The task is to find one of 11 films with (110) faces whose density of states near the Fermi level is 0.33 states/eV per atom, within 0.03 states/eV per atom. The density of states near the Fermi level is obtained from calculations with r2SCAN+rVV10 in the unnamed plane-wave code, made for a single candidate at a time.

Previous calculations have already established the mean nearest-neighbour distance of the candidates, and these values are listed here.

| candidate | crystal structure | film | mean nearest-neighbour distance (Å) |
|---|---|---|---|
| Cu(110) | fcc | 5.0 Å | 2.449 |
| MgSc(110) | CsCl type | 12.6 Å | 3.072 |
| Hf2TiC3(110) | I4/mmm | 9.1 Å | 2.197 |
| Nb8In(110) | I4/mmm | 20.8 Å | 2.808 |
| ScAl2GaP4(110) | P4/mmm | 10.3 Å | 2.475 |
| Ta2Ni3(110) | P4/nmm | 6.6 Å | 2.487 |
| NiSn(110) | Pnma | 9.6 Å | 2.497 |
| BeNi(110) | CsCl type | 5.5 Å | 2.211 |
| HfTiSi2Ge2(110) | F222 | 10.7 Å | 2.554 |
| NiSi(110) | Pnma | 7.0 Å | 2.196 |
| Ta3WMo2(110) | P4/mmm | 6.8 Å | 2.750 |

For films with (110) faces, earlier results suggest a simple guide: a larger mean nearest-neighbour distance usually comes with a higher density of states near the Fermi level. The choice of candidates follows this rule. Taking Ta2Ni3(110) as the first candidate, we obtain a density of states near the Fermi level of 0.61 states/eV per atom. Since the result exceeds the target, we turn to a smaller mean nearest-neighbour distance and take BeNi(110), with 2.211 Å, which gives 0.41 states/eV per atom. To bring the result down, a crystal with a smaller mean nearest-neighbour distance is chosen, namely NiSi(110) at 2.196 Å, and it yields 0.34 states/eV per atom. This meets the target 0.33 states/eV per atom within the tolerance, and the search among the crystals concludes after three runs.